Which of 9 crystals of space group P6_3/mmc has a maximum atomic spin moment of 1.5 μB, within 0.1 μB? The maximum atomic spin moment is calculated with PBEsol in VASP, one candidate at a time.

Earlier calculations give the volume per atom for every candidate, as listed below.

| candidate | volume per atom (Å³) |
|---|---|
| MnSbO3 | 12.734 |
| MnCoSn | 14.018 |
| ScMnO3 | 10.915 |
| Mn3Ge | 11.498 |
| EuCuSb | 23.119 |
| DyMg2 | 25.318 |
| EuAgSb | 25.127 |
| LiSmO2 | 15.767 |
| EuAuSb | 25.209 |

For crystals of space group P6_3/mmc, earlier results link the volume per atom to the maximum atomic spin moment: where the volume per atom is larger, the maximum atomic spin moment is mostly larger. The choice of candidates follows this.

For EuAuSb, the first candidate, the maximum atomic spin moment comes out as 6.6 μB.

Too high, so the search moves to a smaller volume per atom. Mn3Ge, with 11.498 Å³, gives 1.5 μB.

The search ends with this crystal, which meets the target of 1.5 μB after two runs.